Problem: which of 13 crystals of four elements has a maximum zone-centre phonon frequency without LO shift of 296.2 cm⁻¹, within 20.0 cm⁻¹? The maximum zone-centre phonon frequency without LO shift is calculated with PBEsol in VASP, one candidate at a time.

Earlier calculations give the volume per atom for each candidate, as listed below.

| candidate | volume per atom (Å³) |
|---|---|
| HfTi2GeO8 (Pmm2) | 11.820 |
| CaMgZn4As4 (P2/m) | 19.605 |
| Zr2GeSnO8 (I-4) | 10.925 |
| GaCuSO (P3m1) | 14.843 |
| KMg4As2P (P4/mmm) | 24.307 |
| In5Sb3AsP (R3m) | 31.434 |
| Ba2ZnWS6 (Fm-3m) | 21.956 |
| Li2TiSiO5 (P4/nmm) | 10.091 |
| SrSn2PbO6 (Pmm2) | 13.629 |
| ZnBeGe2N4 (I-4) | 10.223 |
| MgAlGaO4 (Imma) | 9.983 |
| Cs2AlAgF6 (Fm-3m) | 16.158 |
| InBAsN (P3m1) | 14.788 |

For crystals of four elements, earlier results indicate that the maximum zone-centre phonon frequency without LO shift is mostly lower where the volume per atom is larger. The choice of candidates follows this trend.

First candidate: Ba2ZnWS6, with 447.6 cm⁻¹. To lower the result, KMg4As2P is taken next, with a larger volume per atom of 24.307 Å³. It gives 319.9 cm⁻¹. Too high. Next is a crystal with a larger volume per atom, namely In5Sb3AsP (31.434 Å³), which gives 289.9 cm⁻¹. This is the crystal that was looked for. The search took three runs.